# Finding the share of S replaced by Te that gives AgCSN (R3m) the wanted density

We want to find the share of S replaced by Te that brings the density of AgCSN (R3m) to 3.61 g/cm³, within 0.03 g/cm³. The density is calculated with HSE06, using the unnamed code. Calculations can be run only at the following settings: 0, 33.3, 66.7 and 100 %.

The first run, at 33.3 %, gives 3.20 g/cm³. Since the result is too low and the direction is not known from a single run, we try 66.7 %. This gives 3.42 g/cm³.

Drawing a straight line through the last two results gives about 96 % for the target. The closest setting that can be run is 100 %. It gives 3.60 g/cm³. This is within the tolerance, so the search ends here after three runs.